Which of 10 crystals of three elements has a minimum direct gap of 2.0 eV, within 0.1 eV? We calculate the minimum direct gap for one candidate at a time, with HSEsol in VASP. The structures used here come from an earlier relaxation with r2SCAN, a different method.

Each candidate's mean atomic mass is already available:

```
candidate         structure  mean atomic mass (u)
Ga6AsP5                  Cm                  54.0
CoAsS                 P2_13                  55.3
NaLiS2             P6_3/mmc                  23.5
La2Ti2O7              Fd-3m                  44.1
FeSb2S4                Pnma                  61.1
CuBiSe2                R-3m                 107.6
GaIn2As3               Imm2                  87.4
RbCaF3     cubic perovskite                  36.5
VGaO4                  Cmmm                  30.8
GaInP2                P-4m2                  61.6
```

We can use a trend from earlier results: in crystals of three elements, a higher mean atomic mass usually comes with a smaller minimum direct gap. Candidate one is Ga6AsP5, and its minimum direct gap is 2.2 eV. To come down, we choose CoAsS, whose mean atomic mass is higher, at 55.3 u. Its result is 2.0 eV. That is close enough to the target of 2.0 eV, so this crystal is the answer.